**Finding a crystal with a target density among crystals of space group Imm2 that contain oxygen**

Candidate by candidate, CHGNet 0.3.0 calculations in the chgnet package test 12 crystals of space group Imm2 that contain oxygen for a density within 0.100 g/cm³ of 3.365 g/cm³.

The search can draw on the mean atomic mass, known for all candidates and listed below.

```json
[
  {"candidate": "BaSrCuO3", "mean atomic mass (u)": 56.08},
  {"candidate": "K4HfCO6", "mean atomic mass (u)": 36.91},
  {"candidate": "BaSrZnO3", "mean atomic mass (u)": 56.39},
  {"candidate": "BaCaTi2O6", "mean atomic mass (u)": 36.91},
  {"candidate": "TiVO4", "mean atomic mass (u)": 27.13},
  {"candidate": "BaSrPdO3", "mean atomic mass (u)": 63.23},
  {"candidate": "AlCoAgO3", "mean atomic mass (u)": 40.30},
  {"candidate": "MgAl2Ga2CdO8", "mean atomic mass (u)": 32.72},
  {"candidate": "SrSc2HfO6", "mean atomic mass (u)": 45.20},
  {"candidate": "K4ZrCO6", "mean atomic mass (u)": 29.64},
  {"candidate": "BaSrMgO3", "mean atomic mass (u)": 49.54},
  {"candidate": "BaSrCdO3", "mean atomic mass (u)": 64.23}
]
```

In earlier results for crystals of space group Imm2 that contain oxygen, candidates whose mean atomic mass is higher mostly have a density that is higher. This guides which one the search tries. The first candidate is K4ZrCO6, and its density comes out at 2.651 g/cm³. The result falls short. The next candidate, K4HfCO6, has a higher mean atomic mass of 36.91 u and yields 3.353 g/cm³. The result for K4HfCO6, 3.353 g/cm³, meets the target, and the search ends after two runs.